# Selecting one of the crystals that contain niobium by its formation energy

Which of 12 crystals that contain niobium has a formation energy of -1.004 eV/atom, within 0.040 eV/atom? To answer this, we calculate the formation energy of one candidate after another with rVV10 in VASP. The mean nearest-neighbour distance of each candidate is known from earlier calculations and is listed in the following table.

| candidate | mean nearest-neighbour distance (Å) |
|---|---|
| NbMo3S8 (Imm2) | 2.45 |
| Ti2NbSe2S4 (P3m1) | 2.49 |
| NbMoSe3S (Pmm2) | 2.54 |
| NbSnTe4 (P3m1) | 2.93 |
| NbReMo2S8 (P-6m2) | 2.45 |
| TaNbSi (P3m1) | 2.57 |
| Nb3Co3Si2Ge (P-6) | 2.47 |
| TiNb2SnSe4S4 (C2/m) | 2.57 |
| TaNbN2 (Imm2) | 2.25 |
| Nb2SO3 (Pm) | 2.14 |
| NbWS4 (P-6m2) | 2.47 |
| HfTa2NbN4 (Pmm2) | 2.25 |

For crystals that contain niobium, earlier results indicate that the formation energy is mostly higher where the mean nearest-neighbour distance is larger. The choice of candidate is guided accordingly.

We begin with NbMoSe3S, for which the calculation gives -0.777 eV/atom.

This is too high, so a crystal with a smaller mean nearest-neighbour distance is taken next: NbMo3S8, with a mean nearest-neighbour distance of 2.45 Å. It gives -1.006 eV/atom.

This crystal is therefore the one sought, and the search ends here.